### Finding the biaxial strain in the (100) plane that gives CdHg4Te5 (I-4m2) a wanted strain normal to the plane

The question is which biaxial strain in the (100) plane gives CdHg4Te5 (I-4m2) a strain normal to the plane of -0.8 %, to within 0.1 %, and it is answered by PBE calculations in SIESTA. Calculations are available only at -1.5, -0.75, +0.75 and +1.5 %, so the answer has to be chosen from among these settings.

At -0.75 %, the first run gives a value of 0.5 %.

We know that a crystal that is stretched in a plane usually gets thinner across it. With the value so far too high, this tells us to continue with +1.5 %, and that run yields -1.3 %.

A linear estimate based on the last two runs gives about +0.88 %. The nearest possible setting, +0.75 %, yields -0.7 %.

This is within the tolerance, so the search ends here after three runs.